Target for MoTeSe (P-6m2): a minimum direct gap of 0.47 eV, within 0.01 eV. I vary the biaxial strain in the (0001) plane and calculate each setting with LDA in SIESTA 5.4.2. I did not relax the structures with the method used for these numbers. They were relaxed with PBE+D3(BJ) first. The settings available to me are 0, +0.5, +1 and +1.5 %, and no others.

At 0 % the first run gives 0.61 eV. Result of the first run too high, and that run used the extreme setting at its end of the range. So I can only move one way. +1 % gives 0.51 eV. Drawing a straight line through the last two results, I expect the target near +1.40 %. I run the closest setting, +1.5 %, and get 0.47 eV. That is within the tolerance, so I stop here after three runs.